Searching among crystals of three elements for a given effective hole mass

The task is to find, among 12 crystals of three elements, a crystal with an effective hole mass of 0.63 mₑ, to within 0.05 mₑ. Each candidate is calculated separately with SCAN in VASP. These results rest on structures relaxed with PBE, which is another method than the one used here. The minimum direct gap of each candidate has been calculated before. These results are collected below.

| candidate | structure | minimum direct gap (eV) |
|---|---|---|
| Pb5Te4S | R3m | 0.96 |
| HfSnS4 | Pc | 0.88 |
| K3BrCl2 | P-3m1 | 5.41 |
| Ag2SeBr6 | Fm-3m | 1.42 |
| PbClF | P4/nmm | 3.75 |
| YGaN2 | Pmc2_1 | 1.63 |
| MgZnTe2 | P-4m2 | 1.86 |
| Al5P4N | Imm2 | 0.92 |
| ScAlSb2 | R3m | 1.49 |
| BaTiO3 | R3m | 3.44 |
| Zr3GeO8 | P2/m | 2.72 |
| Li2PdH4 | I4/mmm | 2.34 |

For crystals of three elements, earlier results suggest a pattern. Where the minimum direct gap is larger, the effective hole mass is mostly larger as well. We let this guide the search.

First in line is Li2PdH4. The calculated effective hole mass is 1.43 mₑ. Too high. To bring the value down, we move to a smaller minimum direct gap. The next candidate is HfSnS4 with 0.88 eV, and it gives 0.60 mₑ. That value is near enough to the target, and we stop here with this crystal.